Search among films that contain aluminium for a given electron affinity

Which of 11 films that contain aluminium has an electron affinity of 3.98 eV, within 0.03 eV? Runs with PBE+D3(BJ) in VASP test one candidate at a time. The structures used here come from a relaxation with PBE. That step came first.

Table: band gap for each candidate, from earlier calculations.

```
candidate          crystal structure                     film  band gap (eV)
AlBAs2(11-20)                    R3m                    9.3 Å          0.429
AlGa2P3(010)                    Imm2                   17.5 Å          1.135
Al2AsP(11-20)                    R3m                    9.9 Å          0.894
Al2GaInP4(010)                    Cm                    9.9 Å          1.125
AlAgSeS(010)                      Cc                    8.3 Å          1.765
AlCuTe2(110)                   I-42d                    8.6 Å          0.992
Al2O3(11-20)                    R-3c                    7.2 Å          3.179
AlBiO3(11-20)                    R3c                    5.4 Å          2.426
Al2InAsP2(010)                     –  12 Å, As at the surface          1.027
AlIn2SbAs2(11-20)               P3m1                    6.6 Å          0.515
Al2InSbP2(010)                     –  12 Å, Sb at the surface          0.313
```

Earlier results for films that contain aluminium show a trend. Those with a larger band gap mostly have a smaller electron affinity. This guides the choice of candidates.

First candidate: Al2AsP(11-20). Its electron affinity comes out at 4.58 eV. The result is too high. Next is a crystal with a larger band gap: AlAgSeS(010), with 1.765 eV. It gives 3.97 eV. This crystal is the one sought. The search ends.